A target Young's modulus among crystals with the rock-salt structure

Aim: among 12 crystals with the rock-salt structure, find one with a Young's modulus of 455.82 GPa, within 20.00 GPa. Candidates are calculated one by one with PBE in SIESTA 5.4.2. Earlier calculations already provide the volumes per atom of the candidates, shown here:

| candidate | volume per atom (Å³) |
|---|---|
| TiC | 10.2 |
| ScP | 18.8 |
| MoC | 10.5 |
| NbN | 10.9 |
| LaAs | 29.9 |
| RbF | 23.4 |
| CaO | 14.1 |
| CsF | 27.9 |
| TiN | 9.6 |
| HfN | 11.8 |
| TaC | 11.3 |
| TiP | 15.6 |

Since a larger volume per atom has mostly meant a lower Young's modulus for crystals with the rock-salt structure in earlier results, the next candidate is picked by its volume per atom.

First up is LaAs, at 99.59 GPa.

To go up, the next choice is TiP, whose volume per atom of 15.6 Å³ is smaller. It gives 203.79 GPa.

Since the result falls short of the target, the next candidate is chosen with a smaller volume per atom. This is TiN, with a volume per atom of 9.6 Å³, and its calculation yields 452.44 GPa.

This is the crystal that was wanted, and the search ends.